At which biaxial strain in the (010) plane does the density of NiSi (Pnma) reach 6.340 g/cm³, within 0.008 g/cm³? Calculations with LDA in CP2K are used to find out. No setting other than -3, -2, -1 and 0 % is available for a run.

At 0 %, the starting point, the result is 6.286 g/cm³.
So far the result is too low. It is known that stretching a crystal usually lowers its density. The search therefore moves to -1 %, which gives 6.336 g/cm³.
The target is reached at -1 %, which gives 6.336 g/cm³.